Among 11 crystals that contain phosphorus, I looked for one with a density of 4.0 g/cm³, give or take 0.1 g/cm³. Each candidate was calculated separately with BEEF-vdW in VASP.

The table lists the mean atomic mass of each candidate, which was known beforehand:

| candidate | structure | mean atomic mass (u) |
|---|---|---|
| InP | rock salt | 72.9 |
| CdGeP2 | I-42d | 61.7 |
| Al4Cu2AsPSe4 | C222 | 54.7 |
| WP2 | C2/m | 81.9 |
| Ga2SbP | Pmc2_1 | 73.0 |
| GaP | rock salt | 50.3 |
| GaIn3P4 | Pm-3m | 67.3 |
| Ga3InP4 | Pm-3m | 56.0 |
| Hg2GeSnAsP3 | P1 | 95.0 |
| GaP | wurtzite | 50.3 |
| MgCdPb2P4 | I-4 | 84.4 |

Among crystals that contain phosphorus, the earlier data show mean atomic mass and density mostly rising together: a higher mean atomic mass usually means a higher density. The choice of candidates follows that. Starting with Hg2GeSnAsP3, the calculated density is 6.1 g/cm³. That's too high, so next is a crystal with a lower mean atomic mass: Ga2SbP, at 73.0 u. It gives 4.8 g/cm³. A straight line through the last two results puts the target at a mean atomic mass of about 59.5 u. Of the candidates left, CdGeP2 is closest (61.7 u), and it gives 4.4 g/cm³. That's above the target. Next is Ga3InP4, whose mean atomic mass is lower at 56.0 u, and it gives 5.0 g/cm³. Ga3InP4 went in the opposite direction to what the mean atomic mass suggested, so the mean atomic mass is only a rough guide. Since the result is above the target, I picked a crystal with a lower mean atomic mass, GaP (wurtzite) with 50.3 u, and got 4.0 g/cm³. This crystal fits 4.0 g/cm³, which means the search is over after five runs.